Which of 11 crystals of three elements has a bulk modulus of 253 GPa, within 9 GPa? The bulk modulus is calculated with PET-OMAD-S in UPET, one candidate at a time. The table below lists the candidates together with their volume per atom, as obtained in earlier calculations.

| candidate | structure | volume per atom (Å³) |
|---|---|---|
| Mg4PBr5 | P-62m | 27.928 |
| Al4Sb3P | Amm2 | 26.703 |
| ZrTi2N3 | P2/m | 10.184 |
| SrCa3Se4 | Pm-3m | 26.476 |
| W3SiO8 | Immm | 10.133 |
| Al2CdPt | P-3m1 | 20.545 |
| WSiGe | I4mm | 14.137 |
| Hf2TaC3 | I4/mmm | 11.733 |
| VAlFe2 | Heusler | 11.211 |
| NbBiTe4 | Pmn2_1 | 30.262 |
| Al3PN2 | Cmc2_1 | 13.003 |

In earlier results for crystals of three elements, the volume per atom and the bulk modulus mostly change in opposite directions: a larger volume per atom is accompanied by a lower bulk modulus. The choice of candidates follows this trend.

1. The search is begun with Al2CdPt, for which 58 GPa is obtained.
2. The value falls short of the target. Next, W3SiO8 is chosen for its smaller volume per atom (10.133 Å³), and 288 GPa is obtained.
3. A straight line through the last two results puts the target at a volume per atom of about 11.717 Å³. Of the candidates left, Hf2TaC3 comes nearest, at 11.733 Å³. It gives 255 GPa.

The crystal looked for is thus identified, its result matching the target of 253 GPa.